### A wanted bulk modulus among crystals that contain magnesium

We calculate the bulk modulus of 11 crystals that contain magnesium one after another, with PBEsol in Quantum ESPRESSO, until one lands within 4.00 GPa of 158.20 GPa.

From earlier calculations, the candidates have the following volumes per atom:

```
candidate     structure  volume per atom (Å³)
MgZnO2              R3m                 11.82
MgPd          CsCl type                 15.46
MgSe        zinc blende                 26.15
MgCdO2              R3m                 13.90
MgZnSe2            P3m1                 24.18
Mg3As2             C2/m                 21.05
Ba2MgWO6          Fm-3m                 13.15
MgO           rock salt                  9.37
MgGeO2             R-3m                 11.27
LiMg            WC type                 20.94
MgCd3Se2S2         Cmm2                 25.90
```

The choice follows a trend seen in earlier results for crystals that contain magnesium. Those with a larger volume per atom mostly have a lower bulk modulus. The first calculation treats MgCd3Se2S2 and yields 55.15 GPa. The result stays under the target. The next candidate, MgGeO2, has a smaller volume per atom (11.27 Å³) and gives 136.38 GPa. Since the value is too low, we choose MgO, whose volume per atom is smaller at 9.37 Å³. Its result is 157.58 GPa. This crystal meets the target of 158.20 GPa. The search ends after three runs.